Which of 9 films that contain gold has a work function of 3.53 eV, to within 0.03 eV? The work function is calculated with PBE in VASP, one candidate at a time.

Values of mean nearest-neighbour distance for the candidates come from earlier calculations and are given below.

| candidate | crystal structure | film | mean nearest-neighbour distance (Å) |
|---|---|---|---|
| Cd2AgAuSb2(11-20) | R3m | 7.1 Å | 2.806 |
| HfCdAu2Sn2(11-20) | R3m | 6.9 Å | 2.807 |
| SrAu2(11-20) | P6/mmm | 9.6 Å | 2.935 |
| Cu2Au(11-20) | CdI2 type | 5.6 Å | 2.501 |
| Ni2AgAu2(001) | – | 7 Å, Ni at the surface | 2.557 |
| CuAuSn(001) | I4/mmm | 19.2 Å | 2.743 |
| AgAu5(100) | – | 14 Å, Au at the surface | 2.910 |
| NbAu(110) | – | 9 Å, Au at the surface | 2.793 |
| GaAuAsP(11-20) | R3m | 3.9 Å | 2.354 |

Earlier results suggest a rule for films that contain gold. Those with a larger mean nearest-neighbour distance mostly show a smaller work function, and the next candidate is picked accordingly. Starting with NbAu(110), the result is 4.61 eV. Too high. The next candidate should have a larger mean nearest-neighbour distance, so SrAu2(11-20) (2.935 Å) is tried. It gives 3.52 eV. That result meets the target of 3.53 eV, and the search stops after two runs.